The aim is to find which of 11 crystals that contain niobium has a net spin moment per atom of 0.165 μB, within 0.020 μB. The net spin moment per atom is calculated with PBE in GPAW, one candidate at a time. The crystal structures were relaxed beforehand with PBEsol. Earlier calculations give the density of states near the Fermi level of each candidate, listed below.

```
candidate,structure,DOS within 0.2 eV of the Fermi level (states/eV per atom)
NbCrPb,P-62m,0.823
NbRuO4,Cmmm,0.673
NbCrSiC,R3m,0.867
TiNbCo2,P4/mmm,1.042
Nb2MnB2,P4/mbm,0.524
NbMnSi,P-62m,0.659
NbRuBr2N2,P-6m2,0.567
NbVSe4,Cmmm,0.722
Sr2NbRuO6,I4/m,0.335
Nb2Cr2C3,I4/mmm,0.902
TiNbAl3Co,Amm2,0.734
```

For crystals that contain niobium, earlier results show densities of states near the Fermi level and net spin moments per atom rising together in most cases, and the choice of candidates follows this.

The net spin moment per atom of Nb2Cr2C3, the first candidate, comes out as 0.211 μB.

Since the value exceeds the target, NbCrSiC follows, with a lower density of states near the Fermi level (0.867 states/eV per atom) and a result of 0.154 μB.

This lies within tolerance, so this crystal is the one sought.